# Finding a crystal with a target band gap among crystals that contain gallium

We screen 12 crystals that contain gallium for a band gap of 3.270 eV, allowing 0.070 eV, with sequential optB88-vdW calculations in VASP. All calculations use structures that we first relax with PBEsol. We list the known mean atomic mass of the candidates below.

```json
[
  {"candidate": "GaAg2BSe4", "structure": "I-4", "mean atomic mass (u)": 76.5},
  {"candidate": "Ga2In2Te3Se", "structure": "Fmm2", "mean atomic mass (u)": 103.9},
  {"candidate": "Sc3GaN4", "structure": "R-3m", "mean atomic mass (u)": 32.6},
  {"candidate": "Sc4AlGaIn4N10", "structure": "Pm", "mean atomic mass (u)": 43.8},
  {"candidate": "GaCo4Ge3", "structure": "R3", "mean atomic mass (u)": 65.4},
  {"candidate": "GaInO3", "structure": "C2/m", "mean atomic mass (u)": 46.5},
  {"candidate": "AlGa3In2Sb6", "structure": "P31m", "mean atomic mass (u)": 99.7},
  {"candidate": "Ga2CO", "structure": "R3m", "mean atomic mass (u)": 41.9},
  {"candidate": "Sc2AlGaO6", "structure": "P-6m2", "mean atomic mass (u)": 28.3},
  {"candidate": "GaAgO2", "structure": "P6_3/mmc", "mean atomic mass (u)": 52.4},
  {"candidate": "GaAg2BTe4", "structure": "I-4", "mean atomic mass (u)": 100.8},
  {"candidate": "YAlGaN3", "structure": "Cm", "mean atomic mass (u)": 37.9}
]
```

The choice of candidates follows a trend seen in earlier results for crystals that contain gallium. In these, a higher mean atomic mass usually comes with a smaller band gap.

GaAg2BTe4 comes first, with a calculated band gap of 0.734 eV. Since the result is too low, the next candidate has a lower mean atomic mass. Sc2AlGaO6 (28.3 u) gives 3.266 eV. The value matches the target of 3.270 eV within the tolerance, so this crystal ends the search after two runs.